### K3Cu3As2 (R-3m): density controlled by biaxial strain in the (0001) plane

We sought the biaxial strain in the (0001) plane at which the density of K3Cu3As2 (R-3m) reaches 3.884 g/cm³ within 0.010 g/cm³, using SevenNet-0 calculations in SevenNet. Calculations are available only at the following settings: -3, -1.5, 0, +1.5 and +3 %.

The first run, at 0 %, gives 3.769 g/cm³.
It is known that stretching a crystal usually lowers its density. As the value so far was too low, the search moved to -1.5 %, where the result was 3.827 g/cm³.
Drawing a straight line through the two most recent runs gives an estimate of about -3.0 %. The nearest setting available is -3 %, which yields 3.887 g/cm³.
With the target of 3.884 g/cm³ reproduced within the tolerance, the search is complete.